For MgTe (zinc blende), the aim is a width of the top valence band of 1.49 eV within 0.01 eV. The isotropic strain is varied, and each setting is calculated with LDA in the unnamed plane-wave code. The available settings for this search are -3, -2.5, -2, -1.5, -1, -0.5, 0, +0.5, +1, +1.5, +2, +2.5 and +3 %, so the answer has to be taken from these alone.

Starting at 0 %, we obtain 1.56 eV.

This is too high, and a single run does not show which way to go. A second run at -3 % gives 1.78 eV.

Drawing a straight line through the two most recent points gives roughly +0.95 % for the target. The closest setting we can use is +1 %, and it yields 1.49 eV.

This lies within the tolerance, which completes the search.